### Target shear modulus within crystals of space group P1

Target: a shear modulus of 54.6 GPa, within 1.0 GPa, among 10 crystals of space group P1. Candidates are run one by one with PET-MAD-S 1.6 in UPET 0.3.1.

Candidates and their mean nearest-neighbour distance, known from earlier calculations:

| candidate | mean nearest-neighbour distance (Å) |
|---|---|
| Hf2Sn2TeSe2S5 | 2.599 |
| AlGaIn6P8 | 2.461 |
| Zn2Pb2SbAsP2 | 2.480 |
| Hg2GeSnBi3P | 2.599 |
| Ga4B2Sb3P3 | 2.216 |
| Zn4Cd8Te4SeS7 | 2.506 |
| Al2Ga4As3P3 | 2.389 |
| Zn2Si2SbAsP2 | 2.344 |
| Zn2Ge2SbAsP2 | 2.400 |
| Zn2Sn2SbAsP2 | 2.462 |

The choice is guided by earlier results for crystals of space group P1: where the mean nearest-neighbour distance is larger, the shear modulus is mostly lower.

Calculated first, Al2Ga4As3P3 has a shear modulus of 43.7 GPa. Too low. Next comes Zn2Si2SbAsP2, with a smaller mean nearest-neighbour distance of 2.344 Å, giving 44.7 GPa. That is too low, so a crystal with a smaller mean nearest-neighbour distance is next: Ga4B2Sb3P3, at 2.216 Å. It gives 54.1 GPa. This crystal is the one looked for, found after three runs.